# Finding among crystals that contain magnesium a crystal with a target bulk modulus

Using PBE in SIESTA, we calculated the bulk modulus of one candidate at a time, looking among 11 crystals that contain magnesium for a value of 65.9 GPa within 4.0 GPa.

The table below lists the formation energy of each candidate, taken from earlier calculations.

```
candidate       structure  formation energy (eV/atom)
Mg3GaP              Pm-3m                      -0.023
MgCdNF               P3m1                      -1.052
Mg3Zn2CdSe6          P3m1                      -0.950
Mg3Te2Se           P6_3mc                      -0.990
MgAuSn       half-Heusler                      -0.398
Mg2SiSnO6              R3                      -2.330
MgGeSbN              P3m1                      -0.173
MgHfO3                R32                      -3.260
MgZnSe2               R3m                      -0.969
Mg3Sb2              P-3m1                      -0.361
MgAl                 R-3m                       0.016
```

The choice was guided by earlier results for crystals that contain magnesium: among them, a higher formation energy mostly came with a lower bulk modulus. The search started with MgHfO3. Its bulk modulus was 147.8 GPa. Being too high, the result led to the choice of MgCdNF, a crystal with a higher formation energy of -1.052 eV/atom, which yielded 68.2 GPa. This crystal met the target within the tolerance, and the search ended after two runs.